Searching crystals that contain bismuth for a chosen band gap

Among 9 crystals that contain bismuth, we look for one with a band gap of 1.01 eV, within 0.09 eV. We calculate candidates one by one with MVS in VASP. The calculations start from crystal structures that r2SCAN has already relaxed. The mean atomic mass is known for all candidates. The table collects it.

<table>
<tr><th>candidate</th><th>mean atomic mass (u)</th></tr>
<tr><td>BiSb7 (R3m)</td><td>133</td></tr>
<tr><td>SrBi2O6 (P-31m)</td><td>67</td></tr>
<tr><td>AlBiO3 (R3c)</td><td>57</td></tr>
<tr><td>Ga3BiP2 (P3m1)</td><td>80</td></tr>
<tr><td>ZnBiAsSe (R3m)</td><td>107</td></tr>
<tr><td>Bi7Sb (R3m)</td><td>198</td></tr>
<tr><td>Pb4Bi2O (I4/mmm)</td><td>180</td></tr>
<tr><td>BiSb (R3m)</td><td>165</td></tr>
<tr><td>Ca4Bi2O (I4/mmm)</td><td>85</td></tr>
</table>

For crystals that contain bismuth, earlier results link a higher mean atomic mass to a smaller band gap in most cases. We let this steer the search.

First we calculate Ca4Bi2O, which gives a band gap of 1.61 eV. The value is too high. Next comes BiSb7, whose mean atomic mass of 133 u is higher, and it gives 0.00 eV. Linear estimate: a mean atomic mass of about 103 u. Among the remaining crystals, ZnBiAsSe (107 u) comes nearest, and its result is 0.62 eV. With a target of 1.01 eV, the results and the search rule bound the mean atomic mass below by 85 u and above by 107 u. No untried candidate lies within these bounds, so the search stops after three runs without a result. The closest result is that of ZnBiAsSe, 0.62 eV.